### Finding the biaxial strain in the (10-10) plane at which ZnO (wurtzite) attains a chosen band gap

Using DD-r2SCANH in VASP, I searched for the biaxial strain in the (10-10) plane at which the calculated band gap of ZnO (wurtzite) equals 2.729 eV to within 0.020 eV. The structures used here had been relaxed with r2SCAN in advance. Calculations can be carried out only at the following settings: -0.8, 0, +0.8 and +1.6 %.

The initial calculation at 0 % resulted in 2.768 eV. With the result above the target and no direction yet known, I tried -0.8 % next, which gave 2.815 eV. From a linear estimate through the last two points, the target should lie at roughly +0.66 %. I chose +0.8 % as the nearest available setting, which gave 2.687 eV. Neither 0 % nor +0.8 % brought the result within the tolerance, although these adjacent settings bracket the target of 2.729 eV. The best of the two is 0 %, at 2.768 eV. By linear interpolation, the target would be met at approximately +0.39 %.

The runs discussed so far are summarised below, in the order in which I made them.

| strain (%) | band gap (eV) |
|---|---|
| 0 | 2.768 |
| -0.8 | 2.815 |
| 0.8 | 2.687 |